The question is at which biaxial strain in the (0001) plane the volume per atom of Hf4TiCN4 (R3m) reaches 10.79 Å³, within 0.03 Å³. I answered it with MACE-MPA-0 calculations in MACE. My runs are limited to -4.5, -3, -1.5 and 0 %, with nothing in between.

My first run was at -1.5 %, which gives 11.21 Å³. At this point the value is too high. Since stretching a crystal usually gives it more volume, I moved to -4.5 %, which gave 10.81 Å³. That falls inside the tolerance, and the search took two runs in total.